Control of the pressure to set the density of La2AlRuO6 (P4/mmm)

We determine the pressure at which the density of La2AlRuO6 (P4/mmm) reaches 7.44 g/cm³ within 0.02 g/cm³, using PBEsol calculations in Quantum ESPRESSO. Calculations are available only at the following settings: 0, 3, 6, 9 and 12 GPa.

The first run, at 12 GPa, gives 7.66 g/cm³. The current value is too high. Since pressure raises the density, the next run uses 6 GPa and gives 7.48 g/cm³.

Proceeding in the same direction to 3 GPa gives 7.38 g/cm³. No setting meets the tolerance. The target of 7.44 g/cm³ lies between the results for 3 GPa and 6 GPa, which are neighbouring settings, but neither result is close enough. The closest is 6 GPa, at 7.48 g/cm³. Linear interpolation between the two places the target at about 4.8 GPa.

For reference, the full set of runs is tabulated below in order of execution.

| pressure (GPa) | density (g/cm³) |
|---|---|
| 12 | 7.66 |
| 6 | 7.48 |
| 3 | 7.38 |